AgCl (rock salt) and thickness of a film with (001) faces: a step-by-step search for a wanted electron affinity

Our question is at what thickness of a film with (001) faces the electron affinity of AgCl (rock salt) reaches 4.837 eV, allowing a tolerance of 0.004 eV. To answer it, we run calculations with LDA in GPAW. The structures used here were not relaxed with the same method but had been relaxed beforehand with PBEsol. Only 5.4, 10.9, 16.3 and 21.8 Å are available as settings for the runs, and any answer must be chosen from among them.

The first run is made at 16.3 Å and gives a value of 4.908 eV.

So far the result is too high. With only one point we do not know which way the setting should move, so a second run at 5.4 Å follows, giving 4.837 eV.

That result is close enough to the target, 4.837 eV, and the search ends after two runs.